Target mean nearest-neighbour distance for TiTaSi2 (R-3m): search over the biaxial strain in the (0001) plane

We search for the biaxial strain in the (0001) plane that brings the mean nearest-neighbour distance of TiTaSi2 (R-3m) to 2.541 Å ± 0.001 Å. All runs use PET-OMat-S in UPET. The choice of setting is limited to -3, -2, -1 and 0 %.

We start at 0 %. The result is 2.549 Å.

The current result is too high. It is known that stretching a crystal usually moves its atoms apart. This points to −1 %, which gives 2.547 Å.

The direction was right, the step too short. We continue to −2 % and get 2.544 Å.

Drawing a straight line through the last two results gives about −3.0 %. At −3 %, the nearest setting, the result is 2.541 Å.

This value is within the tolerance of the target. The search took four runs in total.